Our task is to find a crystal. It should have a volume per atom of 11.61 Å³, within 0.80 Å³. The candidates are 15 crystals that contain antimony, and we calculate them one by one with PBEsol in Quantum ESPRESSO 7.5.

The mean atomic mass does not need to be calculated. The table below gives it for every candidate.

| candidate | mean atomic mass (u) |
|---|---|
| In3SbP2 (Imm2) | 88.03 |
| Mg3SbN (Pm-3m) | 41.74 |
| Ba2VSbO6 (Fm-3m) | 54.34 |
| In4SbAsP2 (Cm) | 89.74 |
| Cd2SbBr (P3m1) | 106.62 |
| LiMn2NiSb2 (R3m) | 69.84 |
| AlGaIn2Sb4 (Cm) | 101.67 |
| CaHfCd4Sb4 (P2/m) | 115.52 |
| RuSbO3 (R3c) | 54.17 |
| B2SbN (P3m1) | 39.35 |
| GaSb3N4 (P3m1) | 61.38 |
| SrCu2Sb2 (P4/nmm) | 91.65 |
| ZnSb2 (Pa-3) | 102.97 |
| In3SbP2 (I-4m2) | 88.03 |
| Ga3InSb2As2 (Cm) | 89.67 |

Earlier results for crystals that contain antimony show a trend. Those with a higher mean atomic mass mostly have a larger volume per atom. We use this to guide our choice.

The search starts at SrCu2Sb2. There the volume per atom is 21.71 Å³. The result is above what we want. We turn to Ba2VSbO6, which has a lower mean atomic mass of 54.34 u. Its calculation gives 13.19 Å³. A linear estimate from the last two results places the target near a mean atomic mass of 47.42 u. The closest remaining candidate is Mg3SbN, at 41.74 u, giving 16.37 Å³. The result for Mg3SbN moved away from the target. This goes against the rule of thumb. So the mean atomic mass is not all that counts. We continue the search. The next candidate is B2SbN, selected for its lower mean atomic mass of 39.35 u, since the previous value was too high. Its result is 11.79 Å³. This is the crystal we were looking for. The search stops here.